The goal is a magnetocrystalline anisotropy per volume of 1.201 MJ/m³, within 0.050 MJ/m³. We test 8 crystals of space group P4/mmm one by one, using PBEsol in GPAW.

The table lists the orbital moment of the most magnetic element of each candidate, taken from earlier calculations.

\begin{tabular}{lr}
\hline
candidate & orbital moment of the most magnetic element (μB) \\
\hline
Sc2AlCo & 0.041 \\
MnNi6Sn & 0.028 \\
Co2NiPt & 0.102 \\
Sc2CoSn & 0.040 \\
Sc2CoPb & 0.039 \\
Sc2GaCo & 0.041 \\
CoNi & 0.095 \\
Sc2InCo & 0.040 \\
\hline
\end{tabular}

This trend holds for crystals of space group P4/mmm in earlier results: a higher orbital moment of the most magnetic element mostly means a higher magnetocrystalline anisotropy per volume. It guides the next choice. For Sc2GaCo, the first candidate, the magnetocrystalline anisotropy per volume is 0.015 MJ/m³. Since this is too low, a crystal with a higher orbital moment of the most magnetic element is taken next: CoNi, with an orbital moment of the most magnetic element of 0.095 μB, which gives 1.182 MJ/m³. The result is close enough to 1.201 MJ/m³, so this is the crystal looked for.